Looking through crystals of space group C2 for a suitable band gap

There are 12 crystals of space group C2 to choose from, and the one wanted has a band gap of 4.728 eV, to within 0.200 eV. Its band gap is found by calculations with rSCAN in VASP 6.6.1, done for one candidate after another.

For each candidate, the volume per atom has been calculated before, and the values are given in the table below.

| candidate | volume per atom (Å³) |
|---|---|
| Ge2SnO6 | 14.7 |
| NbMoCN | 10.6 |
| Ta3NbN4 | 10.9 |
| Hf2SnO6 | 23.0 |
| SiO2 | 17.0 |
| ZrSi3Ge2N8 | 11.0 |
| Si2SnO6 | 14.0 |
| Si3Ge2SnN8 | 11.0 |
| SnSiO4 | 17.6 |
| TaNb3N4 | 11.0 |
| HfSi3Ge2N8 | 10.9 |
| SiGeO4 | 15.5 |

Earlier results for crystals of space group C2 show that those with a larger volume per atom mostly also have a larger band gap. This was used to guide the choice of candidates.

Si3Ge2SnN8 is calculated first, with a result of 2.811 eV. The value is too low. The next choice is therefore Ge2SnO6, which has a larger volume per atom of 14.7 Å³, and its result is 3.264 eV. This is too low, so the next candidate has a larger volume per atom: SiO2, with 17.0 Å³. It gives 6.507 eV. A linear estimate points to a volume per atom of about 15.7 Å³. Among the remaining crystals, SiGeO4 is closest (15.5 Å³). For it, 4.631 eV is found. After four runs, SiGeO4 is found to meet the target, with 4.631 eV.